At what biaxial strain in the (001) plane is the volume per atom of W4Mo3 (Fmmm) equal to 15.932 Å³, within 0.010 Å³? EAM calculations in LAMMPS 22 Jul 2025 give the answer. Runs are possible only at the following settings: -0.5, 0, +0.5 and +1 %.

First run: 0 %, result 15.843 Å³.

The current value is too low. It is known that stretching a crystal usually gives it more volume. This points to +0.5 %, and the run there gives 15.936 Å³.

That result is close enough to 15.932 Å³. The search stops after two runs.

An interpolation between the runs gives about +0.478 % for exactly 15.932 Å³.